The question is at which pressure the density of ZrWSe5 (I4mm) comes to 3.87 g/cm³, within 0.06 g/cm³. It was answered by calculations with PBE using GPAW. Runs are restricted to the settings 0, 1.5, 3 and 6 GPa.

At 1.5 GPa, the first calculation yielded 4.02 g/cm³.

Because pressure raises the density, a value that is too high indicates on which side the next setting should lie. Accordingly, 0 GPa was tried, with a result of 3.86 g/cm³.

With this, the target was reached to within the tolerance after two runs in total.